Task: find the biaxial strain in the (0001) plane at which the density of states near the Fermi level of TaNbCo6 (P-6m2) reaches 0.99 states/eV per atom, within 0.01 states/eV per atom. Each run calculates the density of states near the Fermi level with PBE in VASP 6.6.1. Structure relaxation was done separately, with PBEsol. The available settings are -2.4, -1.2, 0, +1.2 and +2.4 %. Runs at other settings are not possible.

At −1.2 %, the first calculation gives 0.93 states/eV per atom.

The value is too low. With only one run the direction is unknown, so the next run probes −2.4 % and gives 0.92 states/eV per atom.

Since the last step led away from the target, the search turns to 0 %, which gives 0.95 states/eV per atom.

Drawing a straight line through the last two runs puts the target at about +3.2 %. The run at +2.4 %, nearest to it, gives 1.03 states/eV per atom.

The last two runs give a linear estimate of about +1.2 %, so the next run is at +1.2 %, the nearest available setting. It gives 0.98 states/eV per atom.

The tolerance is met, which completes the search after five runs.